Among 12 crystals that contain sulfur, which one has a minimum direct gap of 1.881 eV, to within 0.050 eV? Each candidate is calculated in turn with PBE+D3, using SIESTA. The crystal structures had been relaxed with PBE+D3(BJ) before these calculations were carried out.

We already know the mean atomic mass of all the candidates. The values are listed below.

\begin{tabular}{lrr}
\hline
candidate & structure & mean atomic mass (u) \\
\hline
SbAsTe2S & R3m & 96.8 \\
GaS & R-3m & 50.9 \\
GaIn3S4 & Cm & 67.8 \\
Ga8Te3Se3S2 & Pm & 77.6 \\
Ga8Se7S & P3m1 & 71.4 \\
Sb2Te2S & R3m & 106.2 \\
Ga6In2Se5S3 & P3m1 & 71.2 \\
Hg3SeS2 & C2 & 124.1 \\
AlInS3 & Cm & 47.6 \\
Ga5InSe4S2 & Cm & 70.3 \\
InS & P6\_3/mmc & 73.4 \\
K4PbCS & R3m & 58.2 \\
\hline
\end{tabular}

To guide the choice, we rely on earlier results for crystals that contain sulfur: where the mean atomic mass is higher, the minimum direct gap is mostly smaller. We start with Ga8Se7S. Its minimum direct gap is calculated to be 0.896 eV. This is too low, so the next candidate should have a lower mean atomic mass: GaS, with 50.9 u. It gives 1.607 eV. The result is below the target, so we move to a crystal with a lower mean atomic mass. We choose AlInS3 (47.6 u), which gives 1.939 eV. After three runs, the search stops without a match. Judging by the results so far and the rule that guided the search, the crystal we want should have a mean atomic mass between 47.6 u and 50.9 u, but none of the untried candidates falls in that range. The closest result was that of AlInS3, at 1.939 eV.